We want the share of P replaced by As that brings the lattice parameter a of Al3InP4 (I-42m) to 5.617 Å, to within 0.010 Å. Calculations with PET-OMAD-S in UPET are used to find it. The available settings are 0, 25, 50, 75 and 100 %. Calculations at any other setting cannot be requested.

A first run at 0 % yields 5.568 Å. Since the first run already sat at one end of the range and fell short, the search can only continue in one direction. The next run uses 50 % and returns 5.671 Å.

The linear estimate from the last two runs is about 24 %, so the next run is at 25 %, the nearest available setting. It gives 5.619 Å. Since this is close enough to 5.617 Å, within the tolerance, no further runs are needed. The search took three runs in total.